Target: elastic constant C12 of Si (P6_3/mmc) equal to 69 GPa, within 2 GPa. The pressure needed is found from PBEsol calculations in Quantum ESPRESSO. No settings other than 0, 2, 4 and 8 GPa can be run.

The search begins at 8 GPa, which gives 84 GPa.

Since the first run, at the outermost setting, came out too high, the search is confined to the settings on one side of it. The next run, at 2 GPa, gave 62 GPa.

The last two runs, joined by a straight line, put the target near 3.9 GPa. At 4 GPa, the nearest available setting, 69 GPa is obtained.

This is within the tolerance, and the search ends.